Which of 15 sheets that contain cadmium has an energy above the bulk of 0.297 J/m², within 0.006 J/m²? Candidates were calculated one at a time using PBE+D3(BJ) in GPAW 26.7.0.

Previously calculated layer spacings of the candidates are listed below.

```
candidate,form,layer spacing (Å)
CdSnS3,3 layers,8.5152
CdHgPCl,2 layers,7.0336
CaCdBr4,2 layers,6.3410
CdPbI4,2 layers,6.9095
Cd2AsBr,3 layers,7.1358
TiCdCl6,2 layers,5.8564
MgCdCl4,2 layers,5.9001
CdI2,2 layers,6.8613
ZnCdCl4,3 layers,5.8538
CdHgCl4,2 layers,5.8927
CdGeI4,3 layers,6.8845
CdGeI6,3 layers,6.8390
CaCdCl4,2 layers,5.8370
CdPbTe2,3 layers,8.3699
Cd2I3Cl,3 layers,6.7883
```

For sheets that contain cadmium, earlier results indicated that the energy above the bulk was mostly higher where the layer spacing was larger. The search made use of this.

1. The search started with CdHgCl4, which gave 0.198 J/m².
2. The value was below the target. CdHgPCl followed, with a larger layer spacing of 7.0336 Å, and yielded 0.263 J/m².
3. Since the value fell short of the target, Cd2AsBr was chosen for its larger layer spacing of 7.1358 Å. The result was 0.301 J/m².

The requirement was met, and no further crystals were examined.